For NbMo3 (Cmmm), the strain along [010] under uniaxial stress is sought at which the volume per atom equals 16.11 Å³ within 0.01 Å³. All runs use r2SCAN in GPAW. Calculations are available only at the following settings: -2, -1, 0, +1 and +2 %.

The search begins at +1 %, with a result of 16.24 Å³. At this point the value is too high. From physics, stretching a crystal usually gives it more volume, so 0 % comes next, with a result of 16.18 Å³. Drawing a straight line through the two latest results puts the target near −1.2 %. At −1 %, the nearest setting, the result is 16.13 Å³. The last step went the right way but not far enough, so the next run goes further, to −2 %. It gives 16.07 Å³. Between −2 % and −1 %, which are neighbours among the available settings, the result passes through 16.11 Å³, yet neither run lands within the tolerance. The search ends with −1 % as the closest, at 16.13 Å³. Interpolating linearly gives about −1.3 %.